Selecting among crystals of three elements by their density

This page records a search among 15 crystals of three elements for a density of 8.2 g/cm³ (tolerance 0.3 g/cm³). Each candidate was calculated individually with PBE as implemented in VASP 6.6.1.

The following table gives the previously known mean atomic mass for every candidate.

| candidate | structure | mean atomic mass (u) |
|---|---|---|
| SnPb3Se4 | Pm-3m | 132 |
| TlPdN | Cmmm | 108 |
| Hf3SnTe8 | P-3m1 | 140 |
| CaBe2O3 | R-3m | 18 |
| LiWS3 | cubic perovskite | 57 |
| Cs3SI | Pm-3m | 112 |
| ZnCd3Te4 | P4/mmm | 114 |
| GdIrF | P4/nmm | 123 |
| GeSnP6 | P4/mmm | 47 |
| Ca3Si2N | Fmmm | 32 |
| TaRuGe3 | P4/mmm | 100 |
| Zn2Be3Se5 | I-4m2 | 55 |
| In3SbO4 | P-43m | 66 |
| SrZr2O3 | P6/mmm | 53 |
| Ga3IrRu | Pm-3m | 100 |

In earlier results for crystals of three elements, crystals with a higher mean atomic mass have mostly shown a higher density. This observation is used to choose among the candidates. For In3SbO4, the first candidate, the calculated density is 3.4 g/cm³. The next candidate is GdIrF, selected for its higher mean atomic mass of 123 u, since the previous value was too low. Its result is 11.0 g/cm³. The next candidate is Ga3IrRu, selected for its lower mean atomic mass of 100 u, since the previous value was too high. Its result is 8.1 g/cm³. This is the crystal that was looked for, and the search concludes after three runs.